At which pressure does the lattice parameter a of CaZn2 (Imma) reach 4.51 Å, within 0.01 Å? Calculations with PET-MAD-S 1.6 in UPET answer this. The runs are limited to 0, 1, 2 and 3 GPa.

First run: at 2 GPa, the value is 4.48 Å.
The current value is too low. The next setting follows from physics, because pressure usually shortens the lattice parameters. We choose 1 GPa. It yields 4.51 Å.
This is within the tolerance of the target, 4.51 Å. The search ends here, after two runs.